Target: an electronic permittivity of 4.342 for ZnGeO3 (R3c), within 0.004, reached by adjusting the strain along [11-20] under uniaxial stress. Method: r2SCAN, in the unnamed plane-wave code. We can perform runs at -2, -1, 0, +1 and +2 %, but at no other settings.

Run 1 is made at 0 %. It gives 4.293. The value lies below the target, and a single point does not tell the direction, so we try -1 % next and obtain 4.274. Assuming a straight-line dependence through the last two runs, the target would be met at about +2.6 %. At +2 %, the nearest available setting, the result is 4.340. With this the target of 4.342 is met within the tolerance, and the search is complete.